Selecting from crystals of space group P3m1 by their longitudinal speeds of sound

This section searches 10 crystals of space group P3m1 for a crystal with a longitudinal speed of sound of 3.8 km/s, to within 0.1 km/s. Each candidate in turn is calculated in UPET with PET-OMat-S.

As a guide, the known mean atomic mass of each candidate is collected in the table that follows.

\begin{tabular}{lr}
\hline
candidate & mean atomic mass (u) \\
\hline
TiAlCu & 46.13 \\
BeCd2SeS2 & 62.82 \\
Al4SbAs3 & 56.81 \\
AlGaBiP & 84.16 \\
GaB5As3P3 & 36.79 \\
Cd4Se3S & 89.83 \\
NiCu3Pt & 88.88 \\
GeSn & 95.67 \\
HfSiC2 & 57.65 \\
GaIn2Sb2As & 102.97 \\
\hline
\end{tabular}

Within crystals of space group P3m1, earlier results show the longitudinal speed of sound mostly falling as the mean atomic mass rises, so that a higher mean atomic mass points to a lower longitudinal speed of sound. This guides the selection. Calculated first, Al4SbAs3 has a longitudinal speed of sound of 5.3 km/s. Above the target as it is, this result calls for a crystal with a higher mean atomic mass. The choice falls on AlGaBiP, with 84.16 u, which gives 3.8 km/s. The crystal sought is therefore this one, found within the tolerance of the target after two runs.